At which biaxial strain in the (0001) plane does the density of SrCa2As2 (P-3m1) reach 3.563 g/cm³, within 0.006 g/cm³? This is answered by calculations with PBEsol in the unnamed plane-wave code. Calculations are available only at the following settings: -2.4, -1.2, 0, +1.2 and +2.4 %.

The first run, at +2.4 %, gives 3.520 g/cm³. The present result is too low, and stretching a crystal usually lowers its density. This points to +1.2 % as the next setting. There the value comes out at 3.534 g/cm³. The last two runs, joined by a straight line, point to roughly -1.3 %. The closest setting that can be used is -1.2 %, and it yields 3.593 g/cm³. A linear estimate from the last two points puts the target near 0.0 %, so the run is made at 0 %, the closest setting available, and gives 3.559 g/cm³. The deviation from the target is now within the tolerance. The search therefore ends after four runs.